**Minimum direct gap across films with (110) faces: finding a suitable candidate**

This search covers 12 films with (110) faces. The goal is a minimum direct gap of 0.85 eV within 0.09 eV, and candidates are calculated one after another using LDA in VASP 6.6.1.

From earlier calculations, the mean nearest-neighbour distance of each candidate is already known:

| candidate | crystal structure | film | mean nearest-neighbour distance (Å) |
|---|---|---|---|
| Si6AsN5O3(110) | – | 14 Å, As at the surface | 1.70 |
| AlAs(110) | zinc blende | 8.1 Å | 2.42 |
| CdTe(110) | zinc blende | 9.1 Å | 2.74 |
| GaSb(110) | zinc blende | 10.8 Å | 2.61 |
| InAs(110) | zinc blende | 8.5 Å | 2.60 |
| ZnSnP2(110) | I-42d | 3.9 Å | 2.33 |
| Pb5SeS4(110) | I4/mmm | 11.8 Å | 2.77 |
| CdO(110) | zinc blende | 10.6 Å | 2.13 |
| Mg3ZnS4(110) | P4/mmm | 7.6 Å | 2.47 |
| HfO2(110) | rutile | 10.1 Å | 2.00 |
| LiSi2N3(110) | Cmc2_1 | 4.6 Å | 1.71 |
| BN(110) | zinc blende | 16.7 Å | 1.53 |

For films with (110) faces, previous results indicate that the minimum direct gap mostly falls as the mean nearest-neighbour distance rises: a larger mean nearest-neighbour distance tends to mean a smaller minimum direct gap. The choice of candidate follows this trend.

We start with CdTe(110). It gives 1.39 eV. Too high. We move to a crystal with a larger mean nearest-neighbour distance, namely Pb5SeS4(110) (2.77 Å), which gives 0.86 eV. This is close enough to the target, and the search among the candidates ends here after two runs.